For MoGe2 (I4/mmm), the density depends on the biaxial strain in the (001) plane. The aim is a density of 8.847 g/cm³, within 0.010 g/cm³. We calculate it with PBEsol in VASP. Calculations are available only at the following settings: -1, -0.5, 0, +0.5 and +1 %.

We begin at -1 %. The result is 9.124 g/cm³. So far the result is too high. It is known that stretching a crystal usually lowers its density. The search therefore moves to -0.5 %. The value there is 9.055 g/cm³.

Drawing a straight line through the last two points, we expect the target near +1.01 %. The run at +1 %, the nearest setting, gives 8.851 g/cm³. That value falls within the tolerance, and the search stops here.